Using LDA in FLEUR, we calculated the minimum direct gap of one candidate at a time, looking among 14 crystals of space group P-3m1 for a value of 3.41 eV within 0.10 eV. All crystal structures had been relaxed beforehand with PBE.

The known mean atomic mass of each candidate is given below.

```
candidate   mean atomic mass (u)
AlIn2N3                     49.8
ScAlAg2O4                   44.0
SnPb2Te2Se                 144.5
CaMg2Bi2                   101.3
YAl2N3                      30.8
Zr2HfO6                     50.8
LaYAl2O6                    37.8
AlGa2N3                     34.7
RbAgBr2                     88.3
Ge2SnTe3                   107.8
NaLiCu2Te2                  68.7
RbAgI2                     111.8
Li2ScAlO4                   18.7
AlGaCu2S4                   44.0
```

For crystals of space group P-3m1, earlier results indicated that a higher mean atomic mass mostly went with a smaller minimum direct gap. We used this to choose among the candidates.

The first candidate was Ge2SnTe3, whose minimum direct gap came out as 0.28 eV.

The value lay below the target, so the search moved to a lower mean atomic mass. For YAl2N3, with 30.8 u, the calculation gave 1.36 eV.

The last value fell short of the target, so Li2ScAlO4, with its lower mean atomic mass of 18.7 u, was calculated next, giving 3.38 eV.

With the value inside the tolerance around the target of 3.41 eV, this crystal was the answer, found after three runs.